Among 11 crystals of four elements, which one reaches an effective hole mass of 0.526 mₑ, within 0.020 mₑ? Candidates are calculated one by one with SCAN in VASP 6.6.1. Before these runs, all structures were relaxed with LDA. From earlier calculations, the band gap of each candidate is already known:

| candidate | band gap (eV) |
|---|---|
| Hf2AgIrSn2 (R3m) | 0.95 |
| Cs2AgBiF6 (Fm-3m) | 2.88 |
| AlGa2InS6 (R3) | 1.59 |
| ScGaIn4N6 (P3m1) | 0.69 |
| La2AlGaS6 (C2/m) | 1.06 |
| La2AlGaSe6 (C2/m) | 0.60 |
| Cs2InBiF6 (Fm-3m) | 1.76 |
| AlGaSbAs (P3m1) | 0.67 |
| Zr2GeSnO8 (Immm) | 2.49 |
| Cd3HgTe2Se2 (Pmm2) | 0.35 |
| Cs2TlBiF6 (Fm-3m) | 2.82 |

Among crystals of four elements, a larger band gap mostly goes with a larger effective hole mass, at least in earlier results. That is a useful guide here.

I began with ScGaIn4N6 and got an effective hole mass of 0.359 mₑ. That is too low, so a crystal with a larger band gap comes next: La2AlGaS6, whose band gap is 1.06 eV. It gives 0.539 mₑ. With that, the search is over, since this crystal meets the target within tolerance.